### Transverse strain of SiGe2SnO8 (Pmmm) as a function of strain along [010] under uniaxial stress

For SiGe2SnO8 (Pmmm), we look for the strain along [010] under uniaxial stress that brings the transverse strain to 0.29 %, to within 0.05 %, using rigid-ion Morse calculations in LAMMPS. For this, the options are -2, -1, +1 and +2 %, with nothing outside that list.

We start at +1 %, which gives -0.26 %. The value so far is too low. Since a crystal that is stretched in one direction usually shrinks across it, the next run uses -2 %, which gives 0.55 %.

A linear estimate from the last two runs points to about -1.0 %. The closest setting we can use is -1 %, and it gives 0.27 %. Close enough to 0.29 %, so no further runs are needed.

For reference, the runs described so far are collected below in the order in which they were made.

| strain (%) | transverse strain (%) |
|---|---|
| 1 | -0.26 |
| -2 | 0.55 |
| -1 | 0.27 |